Tuning the lattice parameter a of HgSe (zinc blende) by share of Se replaced by S

I searched for the share of Se replaced by S that gave HgSe (zinc blende) a lattice parameter a of 5.916 Å within 0.010 Å, calculating each setting with Stillinger-Weber in LAMMPS 22 Jul 2025. I was limited to runs at 0, 25, 50, 75 and 100 %, so no intermediate settings were tried.

The starting point was 25 %, and the run there gave 6.026 Å. Too high, and one point was not enough to know the direction. A second run at 75 % gave 5.913 Å. The result was within the tolerance, which ended the search after two runs.